Among 13 crystals of space group P3m1, the question is which has a band gap of 2.09 eV, within 0.08 eV. To answer it, candidates are calculated in turn with rSCAN in VASP.

The mean atomic mass of each candidate is already known and is listed in the table below.

| candidate | mean atomic mass (u) |
|---|---|
| HgSiPN | 68 |
| LaAlO3 | 43 |
| SrGeCO | 47 |
| Hg3SeS2 | 124 |
| Zn2TeS | 73 |
| Ga3SbAs2 | 80 |
| In3As2P | 88 |
| Al3SbAs2 | 59 |
| MgZn3Se2S2 | 55 |
| CaZnSe2 | 66 |
| WMoSiC | 80 |
| TaGe2B | 84 |
| ScAlInN3 | 38 |

Within crystals of space group P3m1, the band gap has mostly been smaller where the mean atomic mass is higher, according to earlier results. This rule, limited to crystals of space group P3m1, steers the choice of candidates.

First calculated is Al3SbAs2, and the result is 1.04 eV. Because this is too low, we try ScAlInN3, which has a lower mean atomic mass (38 u), and obtain 2.09 eV. With this result the search is complete, and this is the crystal that was looked for.